To find which of 9 films with (110) faces reaches an ionisation energy of 6.897 eV to within 0.090 eV, candidates were calculated in turn using HSE06@PBE as implemented in GPAW 26.7.0. Before the calculations, the structures were relaxed with PBE. Values of the band gap from earlier calculations are available for all candidates and are given in the table.

| candidate | crystal structure | film | band gap (eV) |
|---|---|---|---|
| Na2S(110) | antifluorite | 13.9 Å | 3.160 |
| SiGe(110) | zinc blende | 11.9 Å, H-capped | 1.604 |
| AlN(110) | zinc blende | 10.9 Å | 3.791 |
| GaInN2(110) | I-42d | 5.1 Å | 1.491 |
| Cs2PtBr6(110) | – | 8 Å, Br at the surface | 2.749 |
| Na2HgO2(110) | I4/mmm | 9.8 Å | 3.344 |
| Al2Ga2PN3(110) | Fmm2 | 11.9 Å | 1.721 |
| MgO(110) | zinc blende | 6.5 Å | 4.428 |
| ZnCl2(110) | I-42d | 10.3 Å | 5.106 |

The choice was guided by earlier results for films with (110) faces, in which a larger band gap usually accompanied a higher ionisation energy.

Starting with Al2Ga2PN3(110), the calculation gives an ionisation energy of 5.097 eV.

As the value is below the target, AlN(110) is chosen next for its larger band gap of 3.791 eV, and it gives 6.519 eV.

The straight line connecting the two most recent results reaches the target at a band gap of about 4.341 eV, so MgO(110), with 4.428 eV, is calculated next. It gives 6.934 eV.

This crystal is therefore the one that was sought, and the search ended there.